## Searching among crystals that contain silicon for a target band gap

Which of the 9 crystals that contain silicon reaches a band gap of 6.33 eV, within 0.20 eV? The candidates are calculated in turn with r2SCAN+D4, using VASP. The crystal structures had been relaxed with PBEsol before these calculations.

For all candidates, the mean atomic mass is known in advance:

| candidate | structure | mean atomic mass (u) |
|---|---|---|
| SiO2 | rutile | 20 |
| SiC | zinc blende | 20 |
| In2Si2O7 | C2/m | 36 |
| Si3N4 | P6_3/m | 20 |
| Cs2SiTe4 | P-1 | 115 |
| Cs2SiSe4 | C2/m | 87 |
| LaZn3Si2 | P6/mmm | 65 |
| Cu4SiCS6 | C2 | 41 |
| Li4SiCS6 | C2 | 22 |

Earlier results for crystals that contain silicon show that those with a higher mean atomic mass mostly have a smaller band gap. This guides the choice of the next candidate.

We begin with Li4SiCS6, which gives 1.33 eV. Too low. We move to a lower mean atomic mass and take SiO2, whose mean atomic mass is 20 u. The result is 6.45 eV. This crystal is therefore the one that was sought, and the search ends here.